Searching crystals that contain selenium for a target band gap

We screened 12 crystals that contain selenium for a band gap of 0.211 eV, within 0.050 eV, by calculating one candidate at a time with HSE06 in VASP. The geometries were taken from an earlier relaxation with PBE+D3(BJ).

The table below gives the known mean atomic mass of each candidate.

| candidate | structure | mean atomic mass (u) |
|---|---|---|
| ZrSe2 | P4_2/nmc | 83.06 |
| SnSb2Te2Se2 | R3m | 110.77 |
| Mo2SeS3 | P2_1/m | 61.18 |
| W2SeS3 | Pmm2 | 90.47 |
| TaInSe2S2 | Pm | 86.31 |
| GeSn3SeS7 | P3m1 | 61.01 |
| Se2S | C2 | 63.33 |
| BiSe | P-3m1 | 143.98 |
| Bi4Te4SeS | C2/m | 145.74 |
| WSeS | R3m | 98.29 |
| W2Mo2TeSe7 | Pm | 103.33 |
| GeSnSe2S2 | P2/m | 68.90 |

For crystals that contain selenium, earlier results indicated that the band gap was mostly smaller when the mean atomic mass was higher. The choice of candidates followed this trend.

We began with BiSe, which gave 0.000 eV. The result fell short of the target, so a candidate with a lower mean atomic mass was calculated next. For SnSb2Te2Se2, with 110.77 u, the result was 0.236 eV. This crystal was accordingly the one sought, and no further candidates were examined after two runs.